# Search over pressure for a chosen change in volume per atom of Co2NiSi6 (P-3m1)

At which pressure does the change in volume per atom of Co2NiSi6 (P-3m1) come to -1.1 %, within 0.1 %? This was determined from PBEsol calculations in VASP. Only a fixed set of settings can be used for the runs, namely 2, 4, 6 and 8 GPa.

At 8 GPa, a value of -3.8 % is obtained. The first run was made at an extreme of the available settings, and its result was too low. Only settings on one side therefore remain, so 4 GPa was tried next. This gave -2.0 %. A linear estimate from the last two runs puts the target at about 2.0 GPa. The closest setting available, 2 GPa, was used and gives -1.0 %. With this, the tolerance is satisfied and the search was stopped.